# Screening crystals of space group Pm for a set formation energy

Among 10 crystals of space group Pm, we are looking for one whose formation energy is -0.3648 eV/atom, to within 0.0400 eV/atom. Each candidate is calculated in turn with PBEsol in VASP. From earlier calculations, we already know the mean nearest-neighbour distance of each candidate. The table below lists these values.

| candidate | mean nearest-neighbour distance (Å) |
|---|---|
| GaIn3SbAs2P | 2.534 |
| MgHg5Se3S3 | 2.546 |
| AlGaIn4N6 | 2.025 |
| Si3Ge2PbN8 | 1.786 |
| Fe3Ni5 | 2.446 |
| RbLiH2O2 | 1.405 |
| Sc3Al3GaBN8 | 1.845 |
| MgZnCd2TeS3 | 2.439 |
| Hf2TiNbSi4 | 2.521 |
| Zn3CdTe4 | 2.648 |

Earlier results show that, for crystals of space group Pm, the formation energy is mostly higher where the mean nearest-neighbour distance is larger. This is the rule we use to pick candidates.

1. First up is MgZnCd2TeS3. Its formation energy is -0.7527 eV/atom.
2. We are too low, which points to a crystal with a larger mean nearest-neighbour distance. With 2.648 Å, Zn3CdTe4 fits, and it gives -0.3790 eV/atom.

This is the crystal that meets the target, found after two runs.